## Crystals of two elements: picking one by its Debye temperature

Our task is to find, among 8 crystals of two elements, a crystal with a Debye temperature of 140.7 K, within 9.0 K. Each candidate gets its own PET-OMat-S calculation in UPET 0.3.1.

The table below collects the mean nearest-neighbour distance of each candidate, as earlier calculations give it.

```
candidate  structure  mean nearest-neighbour distance (Å)
FeNi2         I4/mmm                               2.4954
Mn2Al         I4/mmm                               2.4128
AlPt           P2_13                               2.6244
Si5Sn3          Cmm2                               2.4937
Al3Rh       P6_3/mmc                               2.5225
AgPb          P4/nmm                               3.0109
NiAg2           Immm                               2.7222
NbP        rock salt                               2.5457
```

Here the mean nearest-neighbour distance helps us. For crystals of two elements, earlier results show that a larger mean nearest-neighbour distance mostly means a lower Debye temperature, so we pick candidates accordingly.

We try FeNi2 first and find 461.9 K.

That is too high, so we pick a crystal with a larger mean nearest-neighbour distance: AgPb, at 3.0109 Å, which gives 134.7 K.

That is the one we want, so we stop the search after two runs.